We have 10 crystals of space group P-6m2 and want the one whose mean nearest-neighbour distance is 2.576 Å, within 0.020 Å. Each candidate gets its own HSE06 calculation in the unnamed plane-wave code, one after another.

The table below gives the mean atomic mass, which we already have for each candidate.

| candidate | mean atomic mass (u) |
|---|---|
| Ta7NbN8 | 92 |
| AlAg | 67 |
| Pt3Ru3W2 | 157 |
| TaNb4C2N3 | 62 |
| InCu6Sn | 77 |
| CrMoP2 | 52 |
| Ir3Ru3W2 | 156 |
| ZrNi6Si4 | 51 |
| TaNi6Si4 | 59 |
| InAu2Bi | 179 |

Among earlier results for crystals of space group P-6m2, those with a higher mean atomic mass mostly have a larger mean nearest-neighbour distance, so that is what guides the choice here. Our first pick is Pt3Ru3W2. It comes out at 2.700 Å. The value lies above the target. A crystal with a lower mean atomic mass should help, so Ta7NbN8 (92 u) is next, giving 2.196 Å. A straight line through the last two results puts the target at a mean atomic mass of about 141 u. Among the candidates left, Ir3Ru3W2 comes nearest with 156 u, and it gives 2.683 Å. Let me sum up where we are. The rule behind the search, together with the results in hand, narrows the mean atomic mass of the crystal we need to the range from 92 u to 156 u. None of the remaining untried candidates sits inside it, so the search stops here. The closest value we saw was 2.683 Å, and it belongs to Ir3Ru3W2.